Finding the share of Se replaced by S at which Se (P3_121) reaches a given lattice parameter a

The target is a lattice parameter a of 4.0876 Å for Se (P3_121), within 0.0090 Å, and the setting to find is the share of Se replaced by S. The runs used PBE+D3(BJ) in GPAW 26.7.0. Settings other than 0, 11.1, 44.4 and 100 % cannot be run.

Run one, at 0 %: 4.0395 Å. With the first run at the limit of the range giving a value that was too low, every remaining setting lies on one side of it. Next in line was 11.1 %, which gave 4.0691 Å. The last step went the right way but not far enough, so the next run is at 44.4 %, further on. It gives 4.1125 Å. There is no setting that meets 4.0876 Å within the tolerance. The results for the neighbouring settings 11.1 % and 44.4 % lie on either side of it, and neither is close enough. 11.1 % is the closer one, at 4.0691 Å. Joining the two results with a straight line gives about 25 % for the target.